Here the goal is a density of 7.20 g/cm³ for Ta2O5 (Cmmm), within 0.02 g/cm³, and the setting to vary is biaxial strain in the (100) plane. All runs use SevenNet-0 in SevenNet. Keep in mind that calculations could only be done for 0, +1.2, +2.4 and +3.6 %.

Starting at 0 %, the result is 7.41 g/cm³. So far the result is too high, and stretching a crystal usually lowers its density. That points to +2.4 %, and running it gave 7.19 g/cm³. That is within tolerance of the target, so the search stops here. Between the runs, an interpolation puts exactly 7.20 g/cm³ at roughly +2.29 %.